# Finding the pressure that gives CaAl2 (cubic Laves) the wanted density

The task here is to find the pressure at which CaAl2 (cubic Laves) has a density of 2.62 g/cm³, allowing 0.01 g/cm³ either way. The calculations use PBEsol+D3 in GPAW. The settings at which I am able to carry out runs are 0, 0.5, 1 and 2 GPa.

At 0 GPa the calculation gives 2.54 g/cm³. My result is too low at this point. Since pressure raises the density, the next setting should be 1 GPa. It gives 2.58 g/cm³. The linear estimate from the last two runs puts the target at about 2.00 GPa. The nearest setting I can use is 2 GPa, and there I get 2.62 g/cm³. This result lies within the tolerance of the target value, so no further run is needed.